Among 15 crystals of space group P3m1, which one reaches a mean nearest-neighbour distance of 2.598 Å within 0.020 Å? The mean nearest-neighbour distance is calculated for a single candidate at a time, using r2SCAN+D3(BJ) in VASP. The mean atomic mass of each candidate is already known and is listed below.

| candidate | mean atomic mass (u) |
|---|---|
| Sc5SbTe7Se2 | 93.18 |
| Sn2TeSe3 | 100.32 |
| ZrW3Te4S4 | 106.78 |
| W4Te3Se5 | 126.08 |
| Mg2ZnAs2 | 52.77 |
| GaIn3Te2SeS | 97.55 |
| WMoTeSe3 | 107.38 |
| Si2Ge5Sn | 67.25 |
| MgZnTe2 | 86.22 |
| Al3SbP2 | 44.11 |
| ZnSiN2 | 30.37 |
| HfTi4Se7S3 | 67.93 |
| ZrTiSeS3 | 52.37 |
| TiSnSeS3 | 56.95 |
| NbSnS4 | 56.64 |

To choose the next candidate, we rely on a trend seen in earlier results for crystals of space group P3m1: a higher mean atomic mass mostly comes with a larger mean nearest-neighbour distance.

For the first candidate, ZrW3Te4S4, the calculation gives 2.562 Å.

The value is too low. WMoTeSe3 has a higher mean atomic mass, namely 107.38 u, so it comes next, giving 2.564 Å.

That is too low, so next comes a crystal with a higher mean atomic mass: W4Te3Se5, whose mean atomic mass is 126.08 u. It gives 2.583 Å.

So this is the crystal in question, and no further candidates need to be checked.